The question here is which pressure gives ZnHgS2 (R3m) a volume per atom of 21.9 Å³, within 0.1 Å³. We calculate the volume per atom with PBE, using SIESTA. The calculations are possible at 0, 2, 4 and 6 GPa and at no other setting.

The first run, at 0 GPa, gives 23.9 Å³. So far the result is too high. We know that pressure lowers the volume per atom. This points to 4 GPa, which yields 22.5 Å³. From a linear estimate based on the last two runs, we expect the target near 5.7 GPa. We run at 6 GPa, the closest available setting, and obtain 21.9 Å³. The result falls within the tolerance, so no further run is needed.